Crystals that contain platinum: finding a match for a target density of states near the Fermi level

We're looking among 9 crystals that contain platinum for one with a density of states near the Fermi level of 0.404 states/eV per atom, to within 0.040 states/eV per atom. We work through them one by one, using HSE06 in the unnamed code. For the structures, we started from ones relaxed with r2SCAN. The table below gives the mean atomic mass for all candidates, known in advance.

| candidate | structure | mean atomic mass (u) |
|---|---|---|
| PtSi | Pnma | 112 |
| PtAs | NiAs type | 135 |
| PdPt | R-3m | 151 |
| Pt4B | R-3m | 158 |
| BaPtSi3 | I4mm | 83 |
| TaPt | P4/mmm | 188 |
| Al6NiCuPt2 | P3m1 | 67 |
| Pd2Pt7 | P-31m | 175 |
| Pt3Rh | Cu3Au type | 172 |

In crystals that contain platinum, the trend from earlier results is that the density of states near the Fermi level is mostly higher where the mean atomic mass is higher. We'll let that guide the choice. Starting with PtSi, the result is 0.179 states/eV per atom. This is too low. A crystal with a higher mean atomic mass is next. This is PtAs, with a mean atomic mass of 135 u. It gives 0.433 states/eV per atom. That's within the tolerance of the target, so we have found our crystal.